The task is to find which of 10 films that contain gallium has a band gap of 2.312 eV, within 0.090 eV. The band gap is calculated with PBEsol in VASP, one candidate at a time.

Earlier calculations give the mean nearest-neighbour distance of every candidate. These values are collected in the following table.

| candidate | crystal structure | film | mean nearest-neighbour distance (Å) |
|---|---|---|---|
| Mg4GaBi(11-20) | R-3m | 4.7 Å | 2.703 |
| Ga4In6As5P5(11-20) | – | 10 Å, Ga at the surface | 2.599 |
| Ga4InAs2P3(010) | Cm | 4.0 Å | 2.337 |
| GaIn2P3(100) | I-4m2 | 6.1 Å | 2.449 |
| ScZrGa2(110) | Pmmm | 9.6 Å | 2.841 |
| Ga3Sb2P(100) | Imm2 | 6.2 Å | 2.448 |
| AlGaO3(10-11) | R-3 | 8.1 Å | 1.808 |
| Ga4InSb5(11-20) | R3m | 4.4 Å | 2.628 |
| AlGa2InO6(100) | – | 12 Å, In at the surface | 1.866 |
| Ga4Sb2AsP(010) | Cm | 8.3 Å | 2.441 |

Within films that contain gallium, earlier results show a larger mean nearest-neighbour distance mostly paired with a smaller band gap, and this is what guides the choice here.

For Ga4InAs2P3(010), the first candidate, the calculation gives a band gap of 1.648 eV.

The value falls short, so we pick AlGa2InO6(100), whose mean nearest-neighbour distance is smaller at 1.866 Å. It yields 2.368 eV.

This crystal satisfies the search, which ends here after two runs.